The biaxial strain in the (11-20) plane at which the mean nearest-neighbour distance of ZnO (wurtzite) reaches 2.018 Å, within 0.002 Å, was sought by calculations at the PBE level with GPAW 26.7.0. Runs are available at -3, -1.5, 0, +1.5 and +3 % only.

The search was started at 0 %. The result was 1.999 Å. So far the result is too low. It is known that stretching a crystal usually moves its atoms apart. Accordingly, +1.5 % is chosen as the next setting, and 2.008 Å is obtained.

The last two results, joined by a straight line, place the target at about +3.2 %. At +3 %, the nearest setting available, 2.017 Å was obtained. The target of 2.018 Å is thus met within the tolerance, and the search is ended after three runs.